We look for the pressure that gives Bi2SbS3 (P-3m1) a lattice parameter c of 8.106 Å, to within 0.009 Å, using LDA in GPAW 26.7.0. The only settings we can calculate are 0, 0.5, 1, 1.5 and 2 GPa.

We begin with 0 GPa, which yields 8.284 Å. So far the value is too high, and pressure usually shortens the lattice parameters. This points to 0.5 GPa as the next setting. It gives 8.233 Å.

Still short of the target after a step in the right direction. A run further on, at 1.5 GPa, gives 8.133 Å. A straight line through the last two runs reaches the target at about 1.77 GPa. The nearest available setting is 2 GPa, and it gives 8.086 Å. Neither 1.5 GPa nor 2 GPa gives a result within the tolerance of the target value, although 8.106 Å lies between them and the two settings are neighbours. 2 GPa is closer, at 8.086 Å. Drawing a straight line between the two results, the target falls at about 1.79 GPa.